## Screening of crystals of space group C2/m that contain nitrogen by band gap

The question addressed was which of 10 crystals of space group C2/m that contain nitrogen would have a band gap of 0.6 eV with a tolerance of 0.1 eV. Calculations with LDA in FLEUR were performed on one candidate at a time. These calculations were performed on structures relaxed in advance with r2SCAN. The candidates are listed below together with their mean atomic mass, which was known in advance.

\begin{tabular}{lr}
\hline
candidate & mean atomic mass (u) \\
\hline
YAl2GaN4 & 34 \\
Hf6CN5 & 96 \\
Y2Sc2InN5 & 45 \\
AlIn2N3 & 50 \\
Al5InN6 & 28 \\
Ta6CN2 & 125 \\
Sc3AlN4 & 27 \\
Zr5C2N3 & 52 \\
Ti3CN2 & 31 \\
Zr3CN2 & 52 \\
\hline
\end{tabular}

Earlier work on crystals of space group C2/m that contain nitrogen had shown a general tendency for a higher mean atomic mass to accompany a smaller band gap, and the search followed this tendency.

Starting with Ta6CN2, the calculation gave 0.0 eV. As the value fell short of the target, the next candidate was Zr5C2N3, whose mean atomic mass was lower at 52 u. The result was 0.0 eV. The value lay below the target, so the search moved to a lower mean atomic mass. For YAl2GaN4, with 34 u, the calculation gave 1.7 eV. A linear estimate based on the last two results gave a mean atomic mass of about 46 u. The candidate Y2Sc2InN5, with 45 u, was closest and resulted in 0.7 eV. With this result the search was complete, as the crystal met the target.